Using SevenNet-l3i5 in SevenNet 0.13.0, we calculate the longitudinal speed of sound of 14 crystals that contain tantalum one at a time until one reaches 4.193 km/s, within 0.100 km/s.

Our starting point is the mean atomic mass of each candidate, listed below.

```
candidate           mean atomic mass (u)
TiTaV2C4 (P2/m)                    47.34
Hf2TaWO8 (Cmm2)                    70.81
Ta3W3C2N (P3)                     125.82
Ta2W2Si7Ge (Imm2)                  83.23
NaTaP2 (R-3m)                      66.47
Ta6SnSb (Pm-3)                    165.77
TaCo2Cu (P4/mmm)                   90.59
Ti2Ta3NbN6 (P-6m2)                 67.96
Ba2TaAlO6 (P4/mmm)                 57.86
TaNb2CO2 (Cm)                      68.46
HfTiTa4Nb2C8 (P-1)                 77.00
Sr2TaRuO6 (P4/mmm)                 55.33
ScTaSi2O8 (I-4m2)                  34.17
TaMoAsC (P3m1)                     90.96
```

Among crystals that contain tantalum, a higher mean atomic mass mostly goes with a lower longitudinal speed of sound, according to earlier results. This guides our next pick.

First we calculate TaNb2CO2, which gives a longitudinal speed of sound of 5.657 km/s. Too high. A higher mean atomic mass should help, so we try TaMoAsC (90.96 u) and get 5.205 km/s. The last two results, on a straight line, place the target at a mean atomic mass near 141.34 u. Ta3W3C2N lies closest with 125.82 u and gives 4.673 km/s. Linear estimate: a mean atomic mass of about 157.27 u. Among the remaining crystals, Ta6SnSb (165.77 u) comes nearest, and its result is 4.165 km/s. With this crystal the search is complete after four runs, since it is the one we are looking for.